Search over share of Se replaced by Te for Zn5Se2S3 (C2). Goal: density 4.666 g/cm³ ± 0.020 g/cm³. Each run uses Stillinger-Weber in LAMMPS 22 Jul 2025. The available settings are limited to 0, 25, 50, 75 and 100 %.

Run 1 at 100 % yields 4.822 g/cm³. Run one sat at the edge of the available settings and came out too high. With one side left to search, 50 % is next. Result: 4.700 g/cm³.

The last two runs, joined by a straight line, put the target near 36 %. The run at 25 %, the closest setting available, gives 4.625 g/cm³. Result: no suitable setting. The target, 4.666 g/cm³, is bracketed by 25 % and 50 %, which are adjacent among the available settings. Neither is within tolerance. The nearest value, 4.700 g/cm³, comes from 50 %. Interpolating linearly gives about 39 %.

The table gives every run in chronological order.

```
share replaced (%)  density (g/cm³)
100                           4.822
50                            4.700
25                            4.625
```